This search looks for the thickness of a film with (100) faces that brings the density of states near the Fermi level of Zr4ZnPt (C2/m) to 1.21 states/eV per atom, with a tolerance of 0.02 states/eV per atom, using PBEsol calculations run in Quantum ESPRESSO. We were able to run the calculations at 5.4, 10.9, 16.3 and 21.7 Å, and at no other settings.

We begin at 5.4 Å, which yields 1.47 states/eV per atom.

Since the value from the first run is too high and that run already used the end of the range, every remaining candidate lies on one side. The next candidate, 16.3 Å, gives 1.11 states/eV per atom.

The target is enclosed by the runs at 5.4 Å and 16.3 Å. A run at 10.9 Å, between these two, yields 1.20 states/eV per atom.

The run at 10.9 Å gives 1.20 states/eV per atom, which meets the target of 1.21 states/eV per atom. In total, three runs were needed.

For reference, every run from the preceding steps is collected here in chronological order.

| thickness (Å) | DOS within 0.2 eV of the Fermi level (states/eV per atom) |
|---|---|
| 5.4 | 1.47 |
| 16.3 | 1.11 |
| 10.9 | 1.20 |